Calculations with PBEsol, carried out in VASP 6.6.1, were used to determine the biaxial strain in the (010) plane at which the volume per atom of Fe2NiPt (Pmmm) equals 12.00 Å³ within 0.02 Å³. Results exist for the settings -1.6, -0.8, 0, +0.8 and +1.6 % only. Intermediate settings were not computed.

The run at 0 %, the first of the series, gives 12.15 Å³. As stretching a crystal usually gives it more volume, and the value obtained so far was too high, the search continued with -0.8 %. The result was 12.06 Å³.

A linear estimate from the last two results places the target near -1.33 %. The closest setting, -1.6 %, gives 11.96 Å³. No setting meets the tolerance. The target of 12.00 Å³ lies between the results for the neighbouring settings -1.6 % and -0.8 %, but neither is close enough. The closer of the two is -1.6 %, with 11.96 Å³. A straight line between the two results reaches the target at about -1.28 %.

All of the runs described in this section appear in the table below, ordered as they were performed.

| strain (%) | volume per atom (Å³) |
|---|---|
| 0 | 12.15 |
| -0.8 | 12.06 |
| -1.6 | 11.96 |